The aim here is to find the pressure at which ZrHf2TiO8 (Pmm2) has a lattice parameter a of 3.490 Å, to within 0.004 Å, using SevenNet-0 in SevenNet. We can run calculations at 0, 5, 10 and 15 GPa, and at no other settings.

The first run, at 0 GPa, gives 3.565 Å. So far the value is too high. Since pressure usually shortens the lattice parameters, the next run moves to the side that this points to, with 5 GPa, and gives 3.540 Å. A linear estimate through the two most recent results points to about 15.0 GPa. At 15 GPa, the nearest setting available, we get 3.493 Å. This meets the tolerance, and the search ends here, having taken three runs in total.